Finding a target ionisation energy within films that contain sulfur

Using r2SCAN in GPAW 26.7.0, we calculate the ionisation energy of 13 films that contain sulfur one by one until a value of 3.37 eV, within 0.10 eV, is found.

Values of the mean nearest-neighbour distance are already available for all candidates from earlier calculations and are summarized in the following table.

| candidate | crystal structure | film | mean nearest-neighbour distance (Å) |
|---|---|---|---|
| BaSnS2(010) | P2_1/c | 6.2 Å | 2.68 |
| TlBS3(010) | P2_1/c | 17.6 Å | 2.16 |
| Rb2S(111) | antifluorite | 4.5 Å | 3.37 |
| PtS(101) | P4_2/mmc | 12.1 Å | 2.28 |
| Ga2SeS(100) | Pmn2_1 | 9.3 Å | 2.32 |
| AlGaS3(010) | Cc | 12.8 Å | 2.23 |
| Li2S(110) | antifluorite | 8.1 Å | 2.41 |
| MgCdSeS(11-20) | P3m1 | 4.2 Å | 2.43 |
| Cd3Se2S(100) | I-4m2 | 8.6 Å | 2.55 |
| GaCuS2(110) | I-42d | 9.4 Å | 2.25 |
| BaS(001) | rock salt | 19.3 Å | 3.18 |
| Na4SeS(101) | P4/mmm | 7.7 Å | 2.83 |
| Cd2SeS(100) | Pmn2_1 | 8.4 Å | 2.52 |

Earlier results for films that contain sulfur show that those with a larger mean nearest-neighbour distance mostly have a lower ionisation energy. This tendency guides the choice among the candidates.

For MgCdSeS(11-20), the first candidate, the ionisation energy comes out as 6.61 eV. The result lies above the target. Moving to a larger mean nearest-neighbour distance, we calculate Rb2S(111) (mean nearest-neighbour distance 3.37 Å) and find 2.96 eV. From the last two results, a linear estimate suggests a mean nearest-neighbour distance of about 3.26 Å. We therefore calculate BaS(001), whose mean nearest-neighbour distance of 3.18 Å is the closest left, and obtain 4.38 eV. The search ends here without a match for the target of 3.37 eV. The results obtained so far, read alongside the guiding rule, indicate that the wanted crystal should have a mean nearest-neighbour distance between 3.18 Å and 3.37 Å. No candidate that remains untried has a mean nearest-neighbour distance in this interval. Of the crystals computed, Rb2S(111) came closest, with a value of 2.96 eV.